### Search among crystals of space group P-6m2 for a target elastic constant C12

The search covers 9 crystals of space group P-6m2, with a target elastic constant C12 of 176 GPa and a tolerance of 5 GPa. Calculations are made with PET-OMat-S in UPET 0.3.1, one candidate at a time.

The mean nearest-neighbour distance of each candidate is known from earlier calculations and is listed below.

| candidate | mean nearest-neighbour distance (Å) |
|---|---|
| Ta2Nb3N5 | 2.24 |
| ZrNi6Si4 | 2.32 |
| Ni2CuRu | 2.53 |
| Lu2AlAs3 | 2.79 |
| Ti2BrN | 2.32 |
| Co3Ni2Cu3 | 2.31 |
| TaFeN2 | 2.17 |
| Ti7Nb2 | 2.72 |
| Tl3BrCl2 | 3.29 |

In choosing among the candidates, use is made of the observation that, for crystals of space group P-6m2, a larger mean nearest-neighbour distance mostly goes with a lower elastic constant C12.

For ZrNi6Si4, the first candidate, the elastic constant C12 comes out as 139 GPa.

Too low. A smaller mean nearest-neighbour distance is chosen next, that of TaFeN2 (2.17 Å), which yields 178 GPa.

With two runs made in total, this crystal is identified as the one sought.